We sought, among 12 crystals that contain potassium, a crystal with an effective electron mass of 0.52 mₑ, within 0.02 mₑ. The effective electron mass was calculated for one candidate at a time with PBE in VASP.

The band gap of each candidate, as known from earlier calculations, is listed in the table below.

```json
[
  {"candidate": "K2Li2HfTiN4 (I-42m)", "band gap (eV)": 2.00},
  {"candidate": "KLi6BiO6 (R-3m)", "band gap (eV)": 1.52},
  {"candidate": "KNaBi2O6 (R3)", "band gap (eV)": 1.08},
  {"candidate": "KNbAg2S4 (I-42m)", "band gap (eV)": 0.91},
  {"candidate": "RbK2Mn2F7 (I4/mmm)", "band gap (eV)": 1.59},
  {"candidate": "KHgBr3 (R3c)", "band gap (eV)": 0.41},
  {"candidate": "K5CuS3 (P-62m)", "band gap (eV)": 0.55},
  {"candidate": "K2CuAs (Cmcm)", "band gap (eV)": 1.01},
  {"candidate": "K8SeO3 (Pm-3m)", "band gap (eV)": 1.40},
  {"candidate": "K4Si7Sn5P12 (Pm)", "band gap (eV)": 1.19},
  {"candidate": "Cs5KZnSe4 (Cc)", "band gap (eV)": 1.49},
  {"candidate": "KNaBr2F8 (I422)", "band gap (eV)": 2.99}
]
```

For crystals that contain potassium, earlier calculations indicate that the effective electron mass is mostly larger where the band gap is larger. This relation informed the order in which candidates were examined.

For K2CuAs, taken first, the result is 0.27 mₑ. As the result falls short of the target, we turned to RbK2Mn2F7, whose band gap is larger (1.59 eV). The calculated value is 0.51 mₑ. Its value matches the target of 0.52 mₑ within the tolerance, so this is the crystal being looked for.